Calculations with r2SCAN in GPAW determine which thickness of a film with (110) faces brings the minimum direct gap of HgS (zinc blende) to 0.77 eV, within 0.05 eV. Runs are possible only at the following settings: 4.2, 8.3, 12.5 and 16.7 Å.

A first calculation at 16.7 Å gives 0.57 eV.

Because the starting setting lies at the edge of the range and its result is too low, the remaining settings all lie on one side. Of these, 12.5 Å is run next and yields 0.75 eV.

This is within the tolerance of the target, and the search stops after two runs.